At which strain along [0001] under uniaxial stress does the mean nearest-neighbour distance of TiSi6C7 (R3m) reach 1.8833 Å, within 0.0010 Å? Calculations with PBEsol in VASP answer the question. Calculations are available only at -1.5, -0.75, 0, +0.75 and +1.5 %.

The search begins at 0 %, which gives 1.8971 Å. The value found up to this point is too high. Stretching a crystal usually moves its atoms apart, so the search moves to −0.75 %, where the result is 1.8904 Å. A straight line through the last two runs reaches the target at about −1.54 %. The nearest available setting is −1.5 %, which gives 1.8830 Å. This meets the target of 1.8833 Å within the tolerance, which ends the search.